We calculate the effective electron mass of 9 crystals of space group Amm2 one after another, with PBE in VASP 6.6.1, until one lands within 0.03 mₑ of 0.19 mₑ. Earlier calculations give the band gap of each candidate:

| candidate | band gap (eV) |
|---|---|
| PbZrO3 | 2.691 |
| Cd2SeSO8 | 2.075 |
| Cs4LiAgBi2 | 0.594 |
| BaZr2PbO6 | 3.403 |
| Zr3TiO8 | 2.724 |
| ZrGa2WO8 | 3.245 |
| BaTiO3 | 2.343 |
| Sc2Ga3InN6 | 0.594 |
| Sr2Bi2BrClO4 | 3.243 |

For crystals of space group Amm2, earlier results link a larger band gap to a larger effective electron mass in most cases. The search uses this to pick candidates.

The first candidate is PbZrO3, with an effective electron mass of 0.36 mₑ. The result exceeds the target. We move to a smaller band gap and pick BaTiO3 (2.343 eV), which gives 0.84 mₑ. For BaTiO3, the value moves the wrong way. The band gap alone does not settle the outcome. Since the value is too high, we choose Cd2SeSO8, whose band gap is smaller at 2.075 eV. Its result is 0.40 mₑ. The value is too high. Next comes Cs4LiAgBi2, with a smaller band gap of 0.594 eV, and it gives 0.17 mₑ. That is within the tolerance, so this crystal is the one sought. The search stops here.